Question: what biaxial strain in the (11-20) plane gives NbMoSiC (R3m) a volume per atom of 13.40 Å³, within 0.02 Å³? The runs below use r2SCAN as implemented in VASP. Runs are available at -3.6, -2.4, -1.2 and 0 % and at no other settings.

I start at −1.2 % and obtain 13.51 Å³. The value so far is too high. Since stretching a crystal usually gives it more volume, I moved to −3.6 %, which gives 13.28 Å³.

From a straight line through the last two points, the target lies at roughly −2.3 %. I use −2.4 % and get 13.39 Å³. It matches the target of 13.40 Å³ within the tolerance. Search complete.